### Adjustment of share of O replaced by S to reach a target mean nearest-neighbour distance in CaZnO2 (Pmmn)

The aim is to determine at which share of O replaced by S the mean nearest-neighbour distance of CaZnO2 (Pmmn) reaches 2.34 Å, within 0.03 Å. This is addressed with calculations at the WC level in SIESTA. Calculations are available only at 0, 25, 50, 75 and 100 %.

The first run, at 0 %, gives 2.17 Å.

A value that is too low at the very edge of the range leaves only one direction open. Accordingly, 50 % is tried next, with a result of 2.27 Å.

A linear estimate from the last two runs places the target at about 85 %. The run is made at 75 %, the nearest available setting, and gives 2.42 Å.

Between the neighbouring settings 50 % and 75 % the result passes through 2.34 Å, but neither setting gives a value within the tolerance. The closest result, 2.27 Å, belongs to 50 %. A linear estimate places the target at about 62 %.